### A scan over the volume per atom to reach a wanted pressure for YS (rock salt)

Our aim is a pressure of −8.2 GPa for YS (rock salt), within 0.8 GPa. The setting to vary is the volume per atom, and each run is an LDA calculation in VASP 6.6.1. Runs can be done at 18.588, 19.089, 19.104, 19.827, 20.137, 20.447, 20.653, 21.169 and 21.685 Å³, but not at any setting in between or beyond.

We start at 20.137 Å³ and get −1.3 GPa.

The current result is too high. Given that a smaller volume means a higher pressure, the setting 21.169 Å³ is the sensible next step, and it yields −6.0 GPa.

Drawing a straight line through the last two points puts the target near 21.652 Å³, so we run at 21.685 Å³, the closest setting available, and get −7.9 GPa.

This result is close enough, so no further runs are needed.